In this part we want to find the biaxial strain in the (0001) plane at which the strain normal to the plane of ZnSiN2 (R-3m) reaches 0.291 %, within 0.060 %. To answer this we ran calculations with PBE in VASP 6.6.1. Only the settings -1.6, -0.8, +0.8 and +1.6 % were possible for the runs.

The run at −1.6 % comes out at 0.591 %. Since a crystal that is stretched in a plane usually gets thinner across it and our value was too high, it made sense to try −0.8 % next. That run gave 0.291 %. That lies within the tolerance of the target, so no more runs are needed.